The minimum direct gap of crystals that contain sulfur and the search for a target value

To find the crystal among 11 crystals that contain sulfur whose minimum direct gap is 2.325 eV, within 0.060 eV, the candidates were calculated one by one with GPAW 26.7.0 at the PBE+D3(BJ) level. These calculations start from crystal structures which had been relaxed with r2SCAN beforehand. The mean atomic mass of every candidate is already known and is listed in the table below.

```
candidate           mean atomic mass (u)
Na4SeS (P4/mmm)                       34
Zn2CdSeS2 (P3m1)                      64
ZnS (P3m1)                            49
AgGaS2 (I-42d)                        60
Cd3TeSeS (Imm2)                       96
GeS2O6 (P2_1/c)                       26
Cd5HgS6 (Cm)                          80
Mg3Zn3Cd2S8 (Cmm2)                    47
Ag3PS4 (Pmn2_1)                       60
Sn2TeS3 (C2)                          77
KInS2 (R-3m)                          55
```

The choice of candidates was guided by earlier results for crystals that contain sulfur, which show that those with a higher mean atomic mass mostly have a smaller minimum direct gap.

1. The search begins with Ag3PS4, for which the calculation gives 1.156 eV.
2. Since the result is too low, I chose a crystal with a lower mean atomic mass next, namely Na4SeS (34 u), and it gives 2.292 eV.

As this falls within the allowed deviation from 2.325 eV, this crystal is the one that was sought, and the search stopped here.